Finding the share of P replaced by As that gives AlP (wurtzite) a chosen density

Below, the share of P replaced by As is varied for AlP (wurtzite) until its density lies within 0.060 g/cm³ of 3.325 g/cm³. The calculations were done in SIESTA 5.4.2 with RPBE. Calculations are available only at the following settings: 0, 16.7, 66.7, 83.3 and 100 %.

A first calculation at 16.7 % yields 2.495 g/cm³.
That is too low, and one run alone does not show which way to go, so a second run is made at 66.7 %. It gives 3.124 g/cm³.
From a linear estimate based on the last two runs, the target should lie at about 83 %. Running at 83.3 %, the closest available setting, gives 3.312 g/cm³.
Since this is within the tolerance, the search is complete.